The aim is to find the pressure at which V2CuAuSe4 (P-6m2) attains a density of 7.10 g/cm³, to within 0.08 g/cm³. Calculations with SevenNet-l3i5 in SevenNet provide the answer. Runs are available at 0, 5, 10 and 15 GPa and at no other settings.

We begin at 15 GPa and obtain 8.76 g/cm³. The current result is too high, and pressure raises the density. The next run therefore uses 5 GPa and yields 7.86 g/cm³.

The two most recent runs define a straight line that meets the target at about -3.4 GPa. The run at 0 GPa, the nearest available setting, gives 7.14 g/cm³. With this result inside the tolerance, the search concludes.